Tuning the mean nearest-neighbour distance of NiPtSi2 (Pmn2_1) by biaxial strain in the (001) plane

For NiPtSi2 (Pmn2_1), we seek the biaxial strain in the (001) plane at which the mean nearest-neighbour distance equals 2.3424 Å within 0.0007 Å, using PET-MAD-S 1.6 calculations in UPET. For reference, the available settings are -3, -2, -1 and 0 %, and no others.

A first run is made at 0 %. The result is 2.3436 Å. The value so far is too high. Since stretching a crystal usually moves its atoms apart, the next run moves to -1 %, which gives 2.3403 Å. Neither -1 % nor 0 % gives a result within the tolerance, although the target of 2.3424 Å lies between them and they are neighbours. The closer of the two is 0 %, at 2.3436 Å. Linear interpolation puts the target at about -0.4 %.